For Hg2TeSe (P3m1), the thickness of a film with (11-20) faces is sought that yields a band gap of 0.5 eV, with a tolerance of 0.1 eV. Answers are obtained from PBEsol calculations carried out with the unnamed code. The set of settings at which runs were possible comprises 4.5, 6.7, 8.9 and 11.2 Å and no others.

The first run, at 6.7 Å, gives 1.0 eV. This value is too high, and since a single run does not indicate the direction of change, a second run is made at 8.9 Å. It gives 0.8 eV.

The direction was right but the step too small. A run at 11.2 Å, further along, gives 0.5 eV. The result agrees with the target of 0.5 eV within the tolerance, which concludes the search.